The aim was to find which of 12 crystals that contain gallium has a mean nearest-neighbour distance of 2.47 Å to within 0.03 Å. Candidates were calculated one after another with VASP at the rSCAN level. Values of the mean atomic mass, available for all candidates beforehand, are collected below.

| candidate | mean atomic mass (u) |
|---|---|
| GaAs (wurtzite) | 72.3 |
| GaBi (zinc blende) | 139.4 |
| GaSb (zinc blende) | 95.7 |
| Sc3GaN4 (Pmmm) | 32.6 |
| GaIn2N3 (P3m1) | 56.9 |
| GaIn2Sb2As (P3m1) | 103.0 |
| GaAlP2 (P3m1) | 39.7 |
| AlGa2Sb3 (Imm2) | 88.6 |
| GaB3P4 (P-43m) | 28.3 |
| Al2GaInSb4 (R3m) | 90.7 |
| AlGaSbAs (P3m1) | 73.3 |
| Ga4As3P (Amm2) | 66.8 |

For crystals that contain gallium, earlier results indicate that the mean nearest-neighbour distance is mostly larger when the mean atomic mass is higher. This relation was applied in selecting the candidates.

1. The first candidate was Ga4As3P, for which a mean nearest-neighbour distance of 2.41 Å was obtained.
2. Since the value fell short of the target, AlGaSbAs, with a higher mean atomic mass of 73.3 u, was calculated next, yielding 2.52 Å.
3. The value being above the target, the next candidate was GaAs, which has a lower mean atomic mass (72.3 u). It gave 2.45 Å.

With this value, the crystal sought was found, and no further candidates were examined.